Problem: 11 antimony-doped crystals that contain selenium are candidates for a substitution energy of 2.25 eV, within 0.10 eV. We calculate them one by one with r2SCAN+rVV10 in the unnamed plane-wave code. Below, change in volume per atom for each candidate, taken from earlier calculations.

```
candidate     crystal structure                      defect  change in volume (%)
SrAgBiSe3                P2_1/m  Sb-doped, cell of 24 atoms                 -0.73
W2Mo2Te5Se2S                 Cm  Sb-doped, cell of 24 atoms                 -0.22
CrMo3Se4S4                 P3m1  Sb-doped, cell of 36 atoms                  2.45
TaSe2                       R3m  Sb-doped, cell of 24 atoms                  0.65
PdSeS                    P2_1/c  Sb-doped, cell of 24 atoms                 -2.43
Ag3SeNO3                    R3c  Sb-doped, cell of 32 atoms                  0.58
Al4SeC2S                    I-4  Sb-doped, cell of 64 atoms                  0.97
WMo2Te4Se2                P-6m2  Sb-doped, cell of 36 atoms                  3.09
Mo4Te4Se3S                 P3m1  Sb-doped, cell of 36 atoms                 -0.54
Hf2Te3Se                   P3m1  Sb-doped, cell of 24 atoms                  0.98
NbMoTe2Se2                P-6m2  Sb-doped, cell of 24 atoms                  3.49
```

Guide: in earlier results for antimony-doped crystals that contain selenium, the substitution energy is mostly higher where the change in volume per atom is larger. Calculating Sb-doped Al4SeC2S first yields a substitution energy of 3.87 eV. This is too high, so a crystal with a smaller change in volume per atom comes next: Sb-doped SrAgBiSe3, with a change in volume per atom of -0.73 %. It gives 0.53 eV. By a straight line through the last two points, the target needs a change in volume per atom near 0.15 %. Sb-doped W2Mo2Te5Se2S, with -0.22 %, is closest among the rest and yields 1.28 eV. The last two results, on a straight line, meet the target at a change in volume per atom of about 0.44 %. Nearest among those left: Sb-doped Ag3SeNO3, 0.58 %, giving -0.79 eV. The result for Sb-doped Ag3SeNO3 moved away from the target, against the rule of thumb, so change in volume per atom is not all that counts. The search goes on. To bring the value up, we choose a larger change in volume per atom. Sb-doped TaSe2 has 0.65 % and gives 2.29 eV. This crystal meets the tolerance and ends the search.